**Among crystals of space group Imm2, one crystal with the wanted band gap**

This search covers 9 crystals of space group Imm2. The target is a band gap of 2.0 eV, within 0.1 eV, calculated with PBE in GPAW for one candidate at a time. The crystal structures had been relaxed beforehand with a different method, PBEsol. Each candidate's mean atomic mass is known beforehand and given in the table.

```
candidate,mean atomic mass (u)
Mg3TeSeS,51.9
ZrTiSnPbO6,56.1
Si3Ge3N8,29.6
MgCd2Te3,105.3
Ga5As3P2,63.5
Nb2AsP,72.9
Ta2NbN3,82.8
K2OsBr2Cl4,63.3
ScAlInN3,38.1
```

Earlier results for crystals of space group Imm2 show that those with a higher mean atomic mass mostly have a smaller band gap. This guides the choice of candidates.

First, K2OsBr2Cl4 is calculated, giving 0.0 eV. This is too low, so a crystal with a lower mean atomic mass is taken next: Si3Ge3N8, whose mean atomic mass is 29.6 u. It gives 2.2 eV. Drawing a straight line through the two latest results gives a mean atomic mass of about 32.7 u. ScAlInN3, with 38.1 u, is closest among those left and yields 2.0 eV. The crystal therefore meets the requirement, and the search stops after three runs.